We want the volume per atom of TaNbB2 (Amm2) to equal 11.21 Å³, within 0.01 Å³. The setting we vary is the strain along [100] under uniaxial stress. Each run is a PBEsol calculation in Quantum ESPRESSO. Keep in mind that only a few settings are available. They are 0, +1, +2 and +3 %.

At 0 %, the first calculation yields 11.15 Å³.

The current value is too low. Here the physics helps, since stretching a crystal usually gives it more volume. The next setting is therefore +2 %. It gives 11.27 Å³.

From the last two runs, a linear estimate gives about +1.0 %. The nearest available setting is +1 %. It yields 11.21 Å³.

This value lies within the tolerance. The search ends after three runs.